**Going through films that contain aluminium to hit a chosen work function**

Here we have 12 films that contain aluminium, and we want the one whose work function is 4.54 eV, within 0.03 eV. We'll compute work function candidate by candidate with PBE in VASP.

The table below collects the mean nearest-neighbour distance of the candidates, as found in earlier calculations.

| candidate | crystal structure | film | mean nearest-neighbour distance (Å) |
|---|---|---|---|
| Al2CoPt2(010) | Imm2 | 3.7 Å | 2.4168 |
| Al2Pt(110) | antifluorite | 4.2 Å | 2.4878 |
| Al5In(010) | C2/m | 9.1 Å | 2.8349 |
| Al2Si(10-10) | CdI2 type | 22.2 Å | 2.7067 |
| Ti3Al2Ga(001) | – | 14 Å, Al at the surface | 2.7794 |
| Li5Al9Pb6(100) | – | 10 Å, Pb at the surface | 2.7654 |
| MnAlInCu(110) | P4mm | 4.2 Å | 2.5847 |
| AlCo(110) | CsCl type | 14.1 Å | 2.4409 |
| AlNiCu(11-20) | P3m1 | 5.4 Å | 2.4049 |
| Al3Ni2(0001) | P-3m1 | 14.7 Å | 2.4387 |
| AlInCu(110) | half-Heusler | 8.6 Å | 2.6209 |
| AlGa2As2N(100) | I-4m2 | 5.7 Å | 2.2156 |

So to pick the next candidate, we lean on what earlier results show for films that contain aluminium: those with a larger mean nearest-neighbour distance mostly have a smaller work function.

1. Starting with AlCo(110), the result is 4.86 eV.
2. The value being too high, the search turns to AlInCu(110), which has a larger mean nearest-neighbour distance (2.6209 Å). Its calculated value is 4.41 eV.
3. A straight line through the last two results puts the target at a mean nearest-neighbour distance of about 2.5689 Å. The closest remaining candidate is MnAlInCu(110), at 2.5847 Å, and it gives 4.25 eV.
4. So MnAlInCu(110) took us further from the target, even though mean nearest-neighbour distance said otherwise. Mean nearest-neighbour distance is only a rough guide, and the search continues. Since the result is below the target, we pick Al2Pt(110) with its smaller mean nearest-neighbour distance of 2.4878 Å. That gives 4.52 eV.

That matches the target of 4.54 eV within the tolerance, so this crystal is the one we wanted.